Finding a target minimum direct gap among films with (100) faces

We search 9 films with (100) faces for a minimum direct gap of 2.763 eV within 0.070 eV, running PBEsol in GPAW 26.7.0 for one candidate after another. Previous calculations provide the mean nearest-neighbour distance of every candidate, as listed below.

```json
[
  {"candidate": "In3As2P(100)", "crystal structure": "I-4m2", "film": "8.5 Å", "mean nearest-neighbour distance (Å)": 2.5725},
  {"candidate": "GeO2(100)", "crystal structure": "rutile", "film": "4.4 Å", "mean nearest-neighbour distance (Å)": 1.8331},
  {"candidate": "BPS4(100)", "crystal structure": "I-4", "film": "5.3 Å", "mean nearest-neighbour distance (Å)": 1.9275},
  {"candidate": "In2CuPS2(100)", "crystal structure": "I-4m2", "film": "4.0 Å", "mean nearest-neighbour distance (Å)": 2.3625},
  {"candidate": "LiGaSeS(100)", "crystal structure": "Pmn2_1", "film": "7.8 Å", "mean nearest-neighbour distance (Å)": 2.3386},
  {"candidate": "Ga4InAs5(100)", "crystal structure": "I-4", "film": "18.2 Å", "mean nearest-neighbour distance (Å)": 2.4975},
  {"candidate": "KLiZnS2(100)", "crystal structure": "I-4m2", "film": "3.9 Å", "mean nearest-neighbour distance (Å)": 2.4144},
  {"candidate": "BaAl2Te4(100)", "crystal structure": "I422", "film": "8.5 Å", "mean nearest-neighbour distance (Å)": 2.7536},
  {"candidate": "Al3AsP2(100)", "crystal structure": "Imm2", "film": "3.9 Å", "mean nearest-neighbour distance (Å)": 2.3194}
]
```

Earlier results for films with (100) faces show that those with a larger mean nearest-neighbour distance mostly have a smaller minimum direct gap. This guides the choice of the next candidate.

The first candidate is In3As2P(100), with a minimum direct gap of 0.935 eV. The result is below the target. We move to a smaller mean nearest-neighbour distance and try BPS4(100) (1.9275 Å), which gives 2.307 eV. Below the target, so the search turns to a smaller mean nearest-neighbour distance. GeO2(100), at 1.8331 Å, yields 2.757 eV. It is the crystal that was looked for, found after three runs.